We search for the pressure at which the basal-plane product of resistivity and mean free path of IrO2 (rutile) equals 10.599 ×10⁻¹⁶ Ω m² within 0.005 ×10⁻¹⁶ Ω m², using r2SCAN in the unnamed plane-wave code. Runs can only be done at 0, 1.5, 3 and 4.5 GPa. Nothing in between is available.

The search begins at 4.5 GPa, with a result of 10.493 ×10⁻¹⁶ Ω m². Run 1 was at an end of the available range. The value was too low. The search continues on the one remaining side. Setting 1.5 GPa gives 10.559 ×10⁻¹⁶ Ω m².

A straight line through the last two runs reaches the target at about −0.3 GPa. The nearest available setting is 0 GPa, which gives 10.600 ×10⁻¹⁶ Ω m². That is close enough to the target of 10.599 ×10⁻¹⁶ Ω m², so the search stops here after three runs.